A wanted c-axis thermal expansion coefficient at 300 K for BP (wurtzite) by adjusting the pressure

The aim is the pressure at which BP (wurtzite) has a c-axis thermal expansion coefficient at 300 K of 2.3 ×10⁻⁶/K, to within 0.1 ×10⁻⁶/K. Calculations use PBEsol in VASP. Only the settings 0, 4, 8 and 16 GPa are available for calculation, and no values in between can be run.

At 16 GPa, the first calculation gives 1.8 ×10⁻⁶/K. The first run used the setting at one end of the range, and its result was too low. Only settings on one side remain, so the next run used 4 GPa, which gave 2.6 ×10⁻⁶/K. By a straight line through the last two runs, the target lies at about 8.5 GPa. Taking the nearest setting, 8 GPa, the result is 2.3 ×10⁻⁶/K. That result is within the tolerance, and the search stops after three runs.